Using PBE in the unnamed plane-wave code, we search for the biaxial strain in the plane normal to [111] at which the minimum direct gap of MgSe (rock salt) lies within 0.02 eV of 2.33 eV. In this exercise the calculations can be carried out only at the settings -2.5, -2.08, -1.67, -0.83, -0.42, 0, +0.42, +0.83, +1.25 and +2.08 %, so the answer must be chosen from among these values.

Starting at 0 %, we find 2.40 eV. This is too high, and a single run does not tell us which way to go, so we make a second run at −0.83 %. It gives 2.44 eV. A straight line through the last two runs reaches the target at about +1.45 %. The nearest available setting is +1.25 %, and it gives 2.17 eV. Since the target falls between the values at 0 % and +1.25 %, we try +0.83 %, a setting in between, and obtain 2.25 eV. If the last two results are joined by a straight line, the target falls at about +0.41 %. We calculate at +0.42 %, the available setting nearest to it, and get 2.32 eV. This is within the tolerance of the target, so the search ends here.